**Worked example: the biaxial strain in the (0001) plane at which TiSi6C7 (R3m) reaches a given minimum direct gap**

Worked exercise: using PBE in SIESTA, determine the biaxial strain in the (0001) plane for which the minimum direct gap of TiSi6C7 (R3m) equals 1.411 eV to within 0.006 eV. All geometries were taken from earlier relaxations with PBEsol. We are restricted to the settings -1.5, -0.75, 0, +0.75 and +1.5 %, since runs are possible at these and at no others.

At 0 % the calculation gives 1.444 eV. Too high so far. To learn which way the value moves, we add a run at −1.5 %, which yields 1.389 eV. A straight line through the last two runs reaches the target at about −0.90 %. The nearest available setting is −0.75 %, which gives 1.415 eV. The value is now close enough to 1.411 eV, and no further runs are needed.